**A target maximum zone-centre phonon frequency without LO shift among crystals of space group C222**

Using UPET with PET-MAD-S 1.6, the workflow calculates the maximum zone-centre phonon frequency without LO shift of 13 crystals of space group C222 one by one until it finds a value of 363.31 cm⁻¹, within 10.00 cm⁻¹.

The following table gives the mean nearest-neighbour distance of the candidates, taken from calculations made earlier.

| candidate | mean nearest-neighbour distance (Å) |
|---|---|
| Be2CuH6 | 1.456 |
| In5Pb3 | 3.208 |
| CuPdSn8 | 2.777 |
| NbGa6W2 | 2.611 |
| TiNb2Si6 | 2.551 |
| Ti2SiGe | 2.527 |
| Ta2MoSi6 | 2.553 |
| Mg3Cu5 | 2.624 |
| Ge2BiSb3S8 | 2.705 |
| Zr3HfSi8 | 2.645 |
| Ti2VGe6 | 2.602 |
| AuPdSn8 | 2.820 |
| AuHgSn8 | 2.916 |

Since, among crystals of space group C222, the maximum zone-centre phonon frequency without LO shift has mostly been lower where the mean nearest-neighbour distance is larger, the workflow takes this into account when choosing the next candidate. The first calculation, for CuPdSn8, yields 149.83 cm⁻¹. The result falls short of the target, so the search moves to Mg3Cu5, whose mean nearest-neighbour distance of 2.624 Å is smaller. It gives 356.90 cm⁻¹. This crystal is therefore the one the search was looking for, and the search ends after two runs.